The aim is to find the pressure at which the change in volume per atom of NbN (WC type) reaches -3.3 %, within 0.1 %. This is determined by calculations with r2SCAN in VASP. The set of admissible settings is restricted to 3, 6, 9 and 12 GPa.

Starting at 6 GPa, the value obtained is -1.7 %.
As the value is too high and its dependence on the setting is not yet known, the next run is made at 3 GPa, with the result -0.9 %.
From the last two points, a linear estimate puts the target at roughly 12.0 GPa. Using 12 GPa, the nearest available setting, the calculation gives -3.3 %.
This value agrees with the target of -3.3 % within the tolerance, so no further run is required.